# Screening crystals that contain phosphorus for a given minimum direct gap

This entry searches 8 crystals that contain phosphorus for one with a minimum direct gap of 1.2 eV, within 0.1 eV. Candidates are calculated one by one with r2SCAN+rVV10 in VASP 6.6.1. Relaxation of the structures was done earlier, with r2SCAN. The table lists the mean atomic mass of all candidates, known beforehand.

| candidate | structure | mean atomic mass (u) |
|---|---|---|
| Sr3P4 | Fdd2 | 55 |
| Mg3Zn3P4 | P-43m | 39 |
| Al3InP4 | P-4m2 | 40 |
| InPO4 | P3_121 | 35 |
| NaSrIn3P4 | P-43m | 64 |
| In3SbP2 | Imm2 | 88 |
| In7As6P | R3m | 92 |
| Al2Ga6AsP7 | P3m1 | 48 |

For crystals that contain phosphorus, earlier results indicate that the minimum direct gap is mostly smaller where the mean atomic mass is higher. The search uses this to decide which candidate to try. First candidate: In3SbP2, with 0.3 eV. That is too low. So the next candidate has a lower mean atomic mass: NaSrIn3P4, with 64 u. It gives 0.6 eV. Too low. Next is a crystal with a lower mean atomic mass, Sr3P4 at 55 u. Result: 1.2 eV. This is the crystal searched for. The search ends.